Calculations with PBE in Quantum ESPRESSO are used to find the share of Ge replaced by Si at which the mean nearest-neighbour distance of Ge3N4 (P6_3/m) comes to 1.8291 Å, within 0.0100 Å. The available runs cover 0, 33.3, 50, 83.3 and 100 % and nothing in between.

At 100 %, the first calculation yields 1.7452 Å.
With the first run at an extreme setting already falling short, the search can move in one direction only. It continues with 83.3 % and obtains 1.7506 Å.
That step went the right way but not far enough, so the next run goes further, to 50 %. It gives 1.7732 Å.
The value moved toward the target without reaching it. Going further on, to 0 %, gives 1.8533 Å.
The target lies between the results at 0 % and 50 %, so the next run goes to 33.3 %, between the two. It gives 1.7892 Å.
The search ends without a match. The target, 1.8291 Å, falls between the results for 0 % and 33.3 %, two adjacent settings, yet both miss it by more than the tolerance. The nearest result is 1.8533 Å, from 0 %. Drawing a straight line between the two results puts the target at roughly 13 %.